We look among 12 crystals of space group R3 for one with a band gap of 4.5 eV, within 0.2 eV. The band gap is calculated for one candidate at a time, with PBEsol in CP2K. Earlier calculations give the formation energy of each candidate:

```
candidate   formation energy (eV/atom)
ScAlO3                         −3.3067
Si3Ge3N8                       −0.5981
MgHfAl2O6                      −3.1167
MgHfZnSnO6                     −2.3807
Mg2HfTiO6                      −3.1466
Ni3RuSi3Ge                     −0.4678
AlGa2InO6                      −2.0688
NaLiGeTeO6                     −1.5161
ZnCdSi2Se6                     −0.3469
Al4CoPt3                       −0.8480
KLiNb2O6                       −2.5643
Mg2SiGeO6                      −2.4592
```

This trend holds for crystals of space group R3 in earlier results: a higher formation energy mostly means a smaller band gap. It guides the next choice.

The search begins with Ni3RuSi3Ge, which gives 0.0 eV. Since the value is too low, we try ScAlO3. Its formation energy of −3.3067 eV/atom is lower. The result is 4.4 eV. The result is close enough to 4.5 eV, so this is the crystal looked for.